Which of these 11 crystals that contain nitrogen has a refractive index of 2.330, within 0.020? We find out by calculating one candidate after another with r2SCAN+D4 in the unnamed plane-wave code.

Here is the minimum direct gap of each candidate, known from earlier calculations:

| candidate | structure | minimum direct gap (eV) |
|---|---|---|
| LiH2N | I-4 | 4.143 |
| BN | wurtzite | 9.025 |
| Al4CN2O | I-42m | 3.034 |
| Ga4CN2O | I-42m | 2.143 |
| GaN | wurtzite | 2.422 |
| Zn2GaPN4 | I-4 | 3.461 |
| GaN | P6_3/mmc | 1.966 |
| HgH4C3I2N | P-1 | 2.612 |
| GaN | zinc blende | 2.236 |
| Li3N | P6/mmm | 1.717 |
| AlN | wurtzite | 4.950 |

For crystals that contain nitrogen, earlier results point one way: a larger minimum direct gap mostly comes with a lower refractive index. The choice of candidate follows this. First candidate: BN. Its refractive index comes out at 2.111. The result is below the target, so we move to a smaller minimum direct gap. AlN has 4.950 eV and gives 2.047. The rule of thumb fails for AlN: its result moves away from the target. The minimum direct gap is not the whole story, and we keep going. Since that is too low, we pick a crystal with a smaller minimum direct gap, namely GaN (wurtzite) at 2.422 eV. It gives 2.319. This crystal meets the condition, and the search ends here.